Exercise: the minimum direct gap of WS2 (single layer) as a function of the biaxial strain in its plane

Using GPAW and r2SCAN, we search for the biaxial strain in its plane at which WS2 (single layer) reaches a minimum direct gap of 1.79 eV within 0.02 eV. Calculations are available only at the following settings: 0, +1, +2 and +3 %.

The first run, at +2 %, gives 1.67 eV. Because the result is too low and one run gives no direction, we add a run at +1 %, which yields 1.79 eV. This is within the tolerance, so the search ends.